### Tuning the mean nearest-neighbour distance of GeSb2Te3Se (single layer) by biaxial strain in its plane

We look for the biaxial strain in its plane at which the mean nearest-neighbour distance of GeSb2Te3Se (single layer) reaches 3.0136 Å, within 0.0020 Å, using optB88-vdW in CP2K. Only the settings 0, +1, +2 and +4 % are available for runs.

We start at 0 % and obtain 2.9712 Å. So far the result is too low. Given that stretching a crystal usually moves its atoms apart, +1 % is the natural next step, and it gives 2.9818 Å. From a straight line through the two latest results, the target should lie near +4.0 %. The closest setting, +4 %, gives 3.0138 Å. The target of 3.0136 Å is thus met within the tolerance after three runs.